**Screening films that contain tellurium for a target electron affinity**

Calculations with HSE06 in VASP 6.6.1, one candidate at a time, look for an electron affinity of 3.578 eV within 0.050 eV among 10 films that contain tellurium. Crystal structures relaxed with PBEsol before these calculations. From previous calculations, the candidates have the following band gaps:

```json
[
  {"candidate": "ZnTe(110)", "crystal structure": "zinc blende", "film": "4.3 Å", "band gap (eV)": 3.2},
  {"candidate": "Hg2TeSe(110)", "crystal structure": "–", "film": "9 Å, Te at the surface", "band gap (eV)": 1.2},
  {"candidate": "InTlTe2(101)", "crystal structure": "I4/mcm", "film": "5.4 Å", "band gap (eV)": 1.5},
  {"candidate": "GeSnTeS(11-20)", "crystal structure": "R3m", "film": "4.2 Å", "band gap (eV)": 1.6},
  {"candidate": "Ge4SnTe4S(11-20)", "crystal structure": "R3m", "film": "8.4 Å", "band gap (eV)": 1.1},
  {"candidate": "BeTe(110)", "crystal structure": "zinc blende", "film": "6.0 Å", "band gap (eV)": 1.8},
  {"candidate": "MgTe(11-20)", "crystal structure": "–", "film": "9 Å, Te at the surface", "band gap (eV)": 3.5},
  {"candidate": "CdHgTeS(11-20)", "crystal structure": "R3m", "film": "8.7 Å", "band gap (eV)": 1.7},
  {"candidate": "Hg2TeS(11-20)", "crystal structure": "P3m1", "film": "8.8 Å", "band gap (eV)": 1.5},
  {"candidate": "InTe(010)", "crystal structure": "C2/m", "film": "4.4 Å", "band gap (eV)": 1.3}
]
```

The search is guided by earlier results for films that contain tellurium: where the band gap is larger, the electron affinity is mostly smaller.

Candidate 1 is Hg2TeS(11-20), with an electron affinity of 4.226 eV. The value is above the target, so the next candidate has a larger band gap. This is BeTe(110) (1.8 eV), which gives 4.075 eV. The result is too high, which points to a larger band gap. The next candidate is therefore ZnTe(110), with a band gap of 3.2 eV, and it gives 2.611 eV. After three runs, the search stops without a result. Its rule and the values found so far call for a band gap between 1.8 eV and 3.2 eV, and no candidate left to try lies in that range. The closest value, 4.075 eV, belongs to BeTe(110).